Target lattice parameter a of RuGe (P2_13) reached through the share of Ru replaced by Mo

Calculations with PBEsol in GPAW 26.7.0 are used to find the share of Ru replaced by Mo at which RuGe (P2_13) has a lattice parameter a of 4.832 Å, to within 0.006 Å. Calculations are available for 0, 25, 50, 75 and 100 % only.

A first run at 75 % gives 4.914 Å. As the result is too high and its dependence on the setting is not yet known, 100 % is tried as a second point. It yields 4.943 Å. From the last two runs, a straight line suggests about 4 %. The closest setting available is 0 %, which yields 4.829 Å. The target is thus met within the tolerance after three runs.